# Search over biaxial strain in the (11-20) plane for the volume per atom of La2O3 (P-3m1)

Target for La2O3 (P-3m1): volume per atom of 15.880 Å³, tolerance 0.030 Å³. The setting varied is biaxial strain in the (11-20) plane. Calculations use PBEsol in VASP. Only -2, -1, 0, +1 and +2 % are open for calculation.

The first calculation, at 0 %, returns 15.939 Å³. Current result: too high. Because stretching a crystal usually gives it more volume, -2 % is the setting to try next. The run gives 15.626 Å³.

The target lies between the results at -2 % and 0 %. Next run at -1 %: 15.782 Å³. -1 % and 0 % are adjacent settings whose results enclose 15.880 Å³. Neither is within tolerance, so the search stops without a match. 0 % is nearer, at 15.939 Å³. By linear interpolation the target would be reached at about -0.4 %.